For LaN (rock salt), the share of N replaced by As is sought that gives a mean nearest-neighbour distance of 2.73 Å to within 0.03 Å. Each setting is evaluated with RPBE in SIESTA 5.4.2. Calculations are available only at 0, 25, 50, 75 and 100 %, so the question can be answered only for these settings.

A first calculation is made at 100 % and gives 3.13 Å. Because the opening run at the extreme end of the range already produced a value above the target, the search could move in one direction only. At 75 % the result was 3.04 Å. The last step moved in the right direction but not far enough. A run further on, at 50 %, gives 2.94 Å. Since the last step did not go far enough, the setting is moved further in the same direction, to 25 %, where the result is 2.82 Å. Drawing a straight line through the two most recent results puts the target near 6 %. The closest setting that can be used, 0 %, yields 2.68 Å. The target 2.73 Å falls between the results for 0 % and 25 %, which are adjacent settings. Both miss the tolerance. Closest: 0 %, at 2.68 Å. A straight line between the two results crosses the target near 9 %.